**Searching among crystals that contain yttrium for a given effective electron mass**

In this exercise, the effective electron mass of 15 crystals that contain yttrium is calculated candidate by candidate with LDA in VASP, until one is found at 0.293 mₑ within 0.050 mₑ. It should be mentioned that the crystal structures had been relaxed with r2SCAN before these values were calculated. The band gap of each candidate is known from earlier calculations and is listed in the following table.

\begin{tabular}{lr}
\hline
candidate & band gap (eV) \\
\hline
YCuTe2 (I-42d) & 1.115 \\
Y2SiGeO7 (Cm) & 4.335 \\
NaLiY2Te4 (Cm) & 0.742 \\
Ba4Y2ScInSe10 (Cm) & 1.347 \\
Y4Ti3SnO14 (R-3m) & 2.917 \\
BaYSe2F (P4/mmm) & 1.426 \\
Y4Hf2TiSnO14 (C2/m) & 2.942 \\
LuYIn2O6 (Imm2) & 1.965 \\
NaLiY2Se4 (Cm) & 1.252 \\
Y2Ge2O7 (C2/c) & 3.894 \\
Y2ScCu2AgO6 (C2) & 2.442 \\
Y3Sc2InN6 (P3m1) & 0.399 \\
Y4HfTi2SnO14 (C2/m) & 2.907 \\
NaLiY2S4 (Cm) & 1.582 \\
YGaIn4N6 (Cm) & 0.615 \\
\hline
\end{tabular}

Among crystals that contain yttrium, a larger band gap has mostly gone together with a larger effective electron mass in earlier results. We use this tendency to choose among the candidates. The first candidate is YCuTe2. Its effective electron mass comes out as 0.940 mₑ. The result exceeds the target. We therefore turn to Y3Sc2InN6, whose band gap is smaller at 0.399 eV, and obtain 0.302 mₑ. The result matches the target of 0.293 mₑ within the tolerance, so this is the crystal we were looking for.